At which biaxial strain in the (0001) plane does the density of Cd2TeSe (R3m) come to 5.66 g/cm³, within 0.02 g/cm³? To answer this, PBEsol calculations are run in VASP at several settings. Runs are available only at the following settings: -3, -1.5, 0, +1.5 and +3 %.

Starting at 0 %, the calculation returns 5.75 g/cm³. The next setting follows from the fact that stretching a crystal usually lowers its density. Since the value so far is too high, the run is made at +3 %, and the result is 5.56 g/cm³. From the last two runs, a linear estimate puts the target at about +1.4 %. The run is made at +1.5 %, the nearest available setting, and gives 5.65 g/cm³. That is close enough to the target of 5.66 g/cm³, and the search stops after three runs.